This search looks for the biaxial strain in the (001) plane at which the mean nearest-neighbour distance of ZrAl2O5 (Cmcm) comes to 1.9072 Å, within 0.0020 Å. Each run uses r2SCAN in the unnamed plane-wave code. Only the values 0, +1, +2 and +3 % can be sampled in the calculations.

The search begins at 0 %, which gives 1.8826 Å.

The last value was too low. It is known that stretching a crystal usually moves its atoms apart. This points to +2 % as the next setting. The run gave 1.9062 Å. This meets the target of 1.9072 Å within the tolerance. The search ends.